Candidate search for a given minimum direct gap among crystals that contain tin

9 crystals that contain tin are candidates. Goal: minimum direct gap 1.19 eV within 0.10 eV. The minimum direct gap of each is computed in turn with r2SCAN+rVV10 in VASP 6.6.1. Mean nearest-neighbour distance from earlier calculations, by candidate:

| candidate | mean nearest-neighbour distance (Å) |
|---|---|
| SnO (Cmce) | 2.139 |
| BeSnAs2 (I-42d) | 2.357 |
| HfPt2SnS8 (P2/m) | 2.431 |
| SiSnC2 (P-6m2) | 1.945 |
| PbSnS2 (Amm2) | 2.636 |
| SnSe (Cmcm) | 2.708 |
| Si2SnO6 (C2) | 1.653 |
| SnPHO3 (Cc) | 1.588 |
| SiGe2Sn (P-4m2) | 2.482 |

Earlier results for crystals that contain tin show that those with a larger mean nearest-neighbour distance mostly have a smaller minimum direct gap. This guides the choice of candidates.

The search begins with SnO, which gives 1.99 eV. Above target. BeSnAs2, whose mean nearest-neighbour distance is larger at 2.357 Å, gives 1.17 eV. With a target of 1.19 eV, this crystal meets the criterion, and no further crystals are needed.